Finding the pressure that gives CaSe (rock salt) a chosen lattice parameter a

At which pressure does the lattice parameter a of CaSe (rock salt) reach 5.885 Å, within 0.007 Å? Calculations with MS2 in GPAW 26.7.0 answer this. Calculations are available only at 0, 1, 2 and 4 GPa.

The search starts at 0 GPa. This gives 5.937 Å. The last result was too high. In general, pressure usually shortens the lattice parameters. This led to 1 GPa as the next setting, with a result of 5.901 Å.

The value moved toward the target but did not reach it. So 4 GPa is tried next. It gives 5.806 Å. Since the target lies between the values at 1 GPa and 4 GPa, the next setting is 2 GPa. It yields 5.867 Å. Neither 1 GPa nor 2 GPa gives a result within the tolerance, although the target of 5.885 Å lies between them. They are neighbouring settings. The closer value, 5.901 Å, belongs to 1 GPa. A straight line between the two results reaches the target at about 1.5 GPa.